Which of 8 crystals of space group F-43m that contain silicon has a density of 13.626 g/cm³, within 0.200 g/cm³? The density is calculated for one candidate at a time with PET-OMat-S in UPET 0.3.1. The table below lists the mean atomic mass already known for each candidate.

```
candidate  mean atomic mass (u)
Mn2RuSi                   59.76
Ni4SiGeO8                 33.11
HfSiO4                    45.10
Mn2NiSi                   49.16
TiSiO4                    23.32
ZrSiO4                    30.55
MnNiRhSi                  61.16
CoW2Si                   113.67
```

Trend from earlier results, limited to crystals of space group F-43m that contain silicon: higher mean atomic mass, mostly higher density. Candidates are picked accordingly.

For TiSiO4, the first candidate, the density comes out as 1.847 g/cm³. To bring the value up, CoW2Si is taken next, with a higher mean atomic mass of 113.67 u. It gives 13.521 g/cm³. This is the crystal that was looked for, after two runs.